Setting the density of MgSe (zinc blende) through the share of Se replaced by S

Which share of Se replaced by S brings the density of MgSe (zinc blende) to 3.1 g/cm³? We accept anything within 0.1 g/cm³. To find out, we run PBEsol in VASP 6.6.1. Nothing between the listed points is computed. The available settings are 0, 25, 50 and 100 %.

The first run is at 0 %. It gives 3.3 g/cm³. With the extreme setting yielding an excessive value in the first run, the remaining candidates all lie on a single side. The subsequent calculation at 25 % returns 3.0 g/cm³. That is close enough to the target. The search took two runs.